**Selection of a crystal by minimum direct gap from crystals of space group P-6m2 that contain oxygen**

Among 9 crystals of space group P-6m2 that contain oxygen, a crystal with a minimum direct gap of 3.093 eV, within 0.060 eV, was sought. Candidates were calculated one after another with PBEsol in VASP. The following table gives the formation energy of the candidates, as found in earlier calculations.

| candidate | formation energy (eV/atom) |
|---|---|
| LiAl2AgO4 | -2.335 |
| KCdHCO3 | -1.245 |
| YCuSO | -1.585 |
| KSrGeO3F | -2.225 |
| KSrCO3F | -2.488 |
| KCdCO3F | -1.782 |
| RbCdCO3F | -1.763 |
| KSrSiO3F | -2.684 |
| Y2CuAgO4 | -2.399 |

The choice of candidates followed earlier results for crystals of space group P-6m2 that contain oxygen, in which a higher formation energy mostly came with a smaller minimum direct gap. The search started with KCdHCO3, for which the result was 1.266 eV. A result that low called for a lower formation energy. The next candidate, LiAl2AgO4, with a formation energy of -2.335 eV/atom, gave 3.121 eV. The result matched the target of 3.093 eV within the tolerance, so this crystal was the one sought.